# Finding the pressure at which RbIO4 (F-43m) reaches a chosen minimum direct gap

Using Quantum ESPRESSO and PBE0, we look for the pressure at which the calculated minimum direct gap of RbIO4 (F-43m) equals 4.48 eV, allowing a deviation of 0.02 eV. The structures entering these calculations come from an earlier relaxation with PBE. The set of possible settings is fixed: runs can be made at 0, 1.5, 3 and 6 GPa, but not at any other value.

We begin with a run at 0 GPa, which gives 4.69 eV. Since the first run already sat at an end of the range and came out too high, the search can only move the other way. 3 GPa gives 4.36 eV. Fitting a straight line through the last two runs, we expect the target at about 1.9 GPa, so the next run is at 1.5 GPa, the nearest possible setting. It gives 4.48 eV. This lies within the tolerance of the target, so the search ends here.